Choice of the pressure for a prescribed lattice parameter a of CrPC (R-3m)

Calculations with vdW-DF-C09 (SIESTA 5.4.2) are used to find the pressure that brings the lattice parameter a of CrPC (R-3m) to 2.6295 Å, within 0.0006 Å. Calculations are available only at the following settings: 0, 1, 2 and 3 GPa.

Starting at 3 GPa, the calculation returns 2.6219 Å. The result so far is too low. Given that pressure usually shortens the lattice parameters, 1 GPa is chosen next and yields 2.6296 Å. This lies within the tolerance, and the search ends.